The question here: at what thickness of a film with (11-20) faces does the ionisation energy of GaInAs2 (P3m1) reach 5.65 eV, within 0.02 eV? We answer it with r2SCAN+D4 calculations in the unnamed code. Before these calculations, the crystal structures were relaxed with a different method, PBE. Calculations can be done at 4.2, 6.3, 8.4 and 10.5 Å and at no other settings.

The first run, at 8.4 Å, gives 5.36 eV. Too low so far. A second run at 4.2 Å, to learn the direction, gives 5.66 eV. That meets the target, so we stop after two runs.